Here I look among 10 crystals of four elements for one with a band gap of 2.98 eV within 0.20 eV, calculating each candidate in turn with PBE in Quantum ESPRESSO.

Here is the formation energy of each candidate as known from earlier calculations.

| candidate | structure | formation energy (eV/atom) |
|---|---|---|
| Hf2AsClO2 | P2_1 | -2.25 |
| Li4MnCuO4 | P2/m | -1.50 |
| Sr2ZrHfO6 | P2_1/c | -3.34 |
| Co2Ni2RuSi10 | Imm2 | -0.40 |
| HfTi3NbN5 | R3m | -1.58 |
| Sr2TaInO6 | C2/m | -2.66 |
| ZnH2SeO5 | C2/c | -0.96 |
| Sr3GaPO7 | P6_3mc | -2.55 |
| YSc2Al2N5 | C2/m | -1.45 |
| MnCo2WP2 | Pmn2_1 | -0.51 |

Earlier results for crystals of four elements show that those with a higher formation energy mostly have a smaller band gap. I use this to choose the next candidate.

My first choice is Sr2TaInO6, which gives 3.83 eV. Too high. I move to a higher formation energy and choose Hf2AsClO2 (-2.25 eV/atom), which gives 1.18 eV. A linear estimate from the last two results gives a formation energy of about -2.53 eV/atom. The closest remaining candidate is Sr3GaPO7 (-2.55 eV/atom), which yields 3.06 eV. The result is within the tolerance, so this is the crystal I wanted.